**Finding the number of layers that sets the ionisation energy of WS2 (P6_3/mmc)**

At which number of layers does the ionisation energy of WS2 (P6_3/mmc) reach 5.647 eV, within 0.030 eV? We answer this with LDA calculations in PySCF. Before the calculations, the structures were relaxed with r2SCAN+D3(BJ). We can only run the calculations at 1, 2, 3 and 4 layers.

Starting at 3 layers yields 5.106 eV.
Below target. With only one run the direction is unclear, so we test 2 layers, which gives 5.220 eV.
That is closer, but not there yet. Going further, to 1 layer, gives 5.632 eV.
That is close enough to 5.647 eV. The search stops after three runs.